Locating a given band gap among crystals of space group Pm that contain phosphorus

Calculations with PBE0 in VASP are used to find, among 8 crystals of space group Pm that contain phosphorus, one whose band gap equals 1.53 eV within 0.05 eV. One candidate is calculated at a time. Before the present calculations, each structure was relaxed with PBE.

The candidates and their known mean atomic mass are as follows.

| candidate | mean atomic mass (u) |
|---|---|
| Al5GaAs2P4 | 39.86 |
| In4AsP3 | 78.39 |
| ScGa2BP4 | 39.89 |
| Al2In2Sb2AsP | 79.13 |
| AlIn5As4P2 | 80.23 |
| Ga2B2Sb2AsP | 63.81 |
| AlGaSbP | 62.36 |
| Al5GaAs5P | 50.85 |

For crystals of space group Pm that contain phosphorus, earlier results indicate that mean atomic mass and band gap mostly move in opposite directions. Candidates with a higher mean atomic mass are therefore expected to have a smaller band gap.

For ScGa2BP4, the first crystal calculated, the band gap is 2.17 eV.

To bring the result down, a crystal with a higher mean atomic mass is chosen, namely Al5GaAs5P at 50.85 u, and it yields 2.68 eV.

The result for Al5GaAs5P does not follow the rule of thumb and lies further from the target. The mean atomic mass alone is thus an incomplete guide. As the result exceeds the target, the next candidate should have a higher mean atomic mass. AlIn5As4P2, with 80.23 u, yields 1.48 eV.

As the result falls within the tolerance, this crystal is the one the search was for.